### ZrHf4C5 (R-3m): finding the biaxial strain in the (0001) plane for a given density

Search for the biaxial strain in the (0001) plane that brings the density of ZrHf4C5 (R-3m) to 11.26 g/cm³, within 0.03 g/cm³. The values are calculated with PBE in VASP 6.6.1. The calculations can be done at -2, -1, 0, +1 and +2 % and at no other setting.

Start at 0 %. Result: 11.36 g/cm³. Because stretching a crystal usually lowers its density and the current value is too high, the next setting to try is +1 %. This yields 11.20 g/cm³. The target of 11.26 g/cm³ sits between two neighbouring settings, 0 % and +1 %. Neither result is within the tolerance. The best available choice is +1 %, which gives 11.20 g/cm³. A linear estimate places the target at about +0.6 %.